We wish to determine the biaxial strain in the (001) plane that brings the density of ZrTiSi2 (Pmn2_1) to 4.99 g/cm³, to within 0.01 g/cm³. The calculations are made in UPET 0.3.1 with PET-OMat-S. In the present case, a calculation can be run at -1, -0.5, 0, +0.5 and +1 % only.

A first calculation is made at 0 %. The result is 4.95 g/cm³. Our result is too low, and we use what is known to decide the next step. As stretching a crystal usually lowers its density, the appropriate setting is -1 %. With it we obtain 5.02 g/cm³. Assuming a straight line through the two most recent points, we expect the target at about -0.57 %. The run at -0.5 %, the nearest available setting, gives 4.99 g/cm³. The result meets the target of 4.99 g/cm³ within the tolerance, and no further runs are needed.

Each run mentioned in this section appears in the table below, in chronological order.

```
strain (%)  density (g/cm³)
0                      4.95
-1                     5.02
-0.5                   4.99
```